## Locating the thickness of a film with (11-20) faces at which ZnHgTeSe (P3m1) attains a required ionisation energy

To identify the thickness of a film with (11-20) faces giving an ionisation energy of 5.74 eV (tolerance 0.01 eV) for ZnHgTeSe (P3m1), we performed r2SCAN calculations in VASP 6.6.1 at several settings. Runs are available at 6.5, 8.6, 10.8 and 12.9 Å and at no other settings.

The initial setting of 10.8 Å results in 5.55 eV. This is too low, and since a single run does not indicate which direction to take, a second run was performed at 6.5 Å. It gives 5.74 eV. This lies within the tolerance, and the search ends here.